**Using the share of W replaced by Nb to reach a given lattice parameter b for W4TeSe4S3 (Cm)**

The task is to find the share of W replaced by Nb at which W4TeSe4S3 (Cm) has a lattice parameter b of 3.329 Å, within 0.008 Å. The calculations are carried out with LDA in SIESTA. Calculations are possible at 0, 25, 50, 75 and 100 %, but not at any setting in between.

The first run, at 0 %, gives 3.247 Å. At the extreme setting the value is too low. With no setting further out to try, the search has to continue on the opposite side, and 50 % is the next candidate. Its result is 3.332 Å. The target of 3.329 Å is met within the tolerance, and the search ends here.